Finding a target minimum direct gap in crystals that contain tin

This search covers 15 crystals that contain tin. The target is a minimum direct gap of 1.045 eV, within 0.090 eV, and each candidate gets its own r2SCAN run in GPAW.

We already have the mean atomic mass for each crystal, listed below.

```
candidate   structure  mean atomic mass (u)
BaSrSn2S6        Imm2                    65
PtSnSeS3         Ima2                    81
Cd4SiSnO8       F-43m                    52
Li2CdSnS4       I-42m                    47
SnSiO4          P-3m1                    35
HfPtSn2Se8       C2/m                   104
Rb2SnI6         Fm-3m                   117
Si3Sn            P2/m                    51
GeSn2N4        P2_1/m                    52
SiGeSnO6           P2                    35
SnO2           P3_121                    50
SnSeS              Cc                    77
Si2Ge2Sn           Cm                    64
Si2Sn2SO7          Cm                    36
MgSnTeSe         P3m1                    87
```

Among crystals that contain tin, mean atomic mass and minimum direct gap mostly move in opposite directions: a higher mean atomic mass tends to mean a smaller minimum direct gap. This guides our choice.

1. First candidate: SnO2, with 2.399 eV.
2. This is too high, so we pick a crystal with a higher mean atomic mass: MgSnTeSe, at 87 u. It gives 0.506 eV.
3. A line through the last two points suggests a mean atomic mass of roughly 76 u. Among those left, SnSeS is closest at 77 u and gives 1.947 eV.
4. Fitting a straight line to the last two results points to about 83 u in mean atomic mass. Among those left, PtSnSeS3 is nearest with 81 u. Its result is 1.001 eV.

This is the crystal we wanted. We stop here.